We sought the pressure at which the lattice parameter a of FeSe2 (Pnnm) reaches 4.7632 Å to within 0.0040 Å, using r2SCAN calculations in GPAW. Runs are available at 0, 2, 4 and 6 GPa and at no other settings.

At 0 GPa, the initial run gave a value of 4.7885 Å.

It is known that pressure usually shortens the lattice parameters. With the current value too high, the search moved to 2 GPa, where the result was 4.7634 Å.

With this value inside the tolerance, the search was concluded.